The question here is the biaxial strain in the (001) plane at which Fe5Co2 (Fmmm) attains a density of 8.174 g/cm³, within 0.010 g/cm³, and it is answered by calculations with EAM in LAMMPS 22 Jul 2025. Runs could be performed at 0, +0.8, +1.6 and +2.4 % and at no other settings.

Starting at +2.4 %, the value obtained is 7.940 g/cm³. Here the value was too low, and stretching a crystal usually lowers its density. The next setting chosen on that basis was +1.6 %, giving 8.017 g/cm³. By a linear estimate from the last two runs, the target lies at about -0.03 %. At 0 %, the nearest setting available, the value is 8.179 g/cm³. The result falls within the tolerance, which concluded the search.